I look for the share of Se replaced by S at which the lattice parameter a of CdSe (zinc blende) comes to 5.9027 Å, within 0.0100 Å, using PBEsol in Quantum ESPRESSO. The available settings are 0, 25, 50, 75 and 100 %, and I have no runs between them.

My first run is at 25 % and yields 6.0249 Å. As the value is too high and one run leaves the direction open, my second run is at 50 %, with 5.9617 Å. Drawing a straight line through the last two results, I expect the target at about 73 %. At 75 %, the nearest setting, I get 5.8971 Å. It meets the target of 5.9027 Å within the tolerance, so I made no further runs.